To locate the strain along [010] under uniaxial stress that brings the volume per atom of In5As2P3 (Cm) to 26.36 Å³ (tolerance 0.03 Å³), we carried out a series of PET-OMAD-S calculations with UPET. Calculations are available only at the following settings: -2.4, -1.2, 0, +1.2 and +2.4 %.

At 0 %, the calculation gives 26.49 Å³. It is known that stretching a crystal usually gives it more volume. As the value so far was too high, the search moved to -1.2 %, where the result was 26.35 Å³. With the target of 26.36 Å³ reproduced within the tolerance, the search is complete.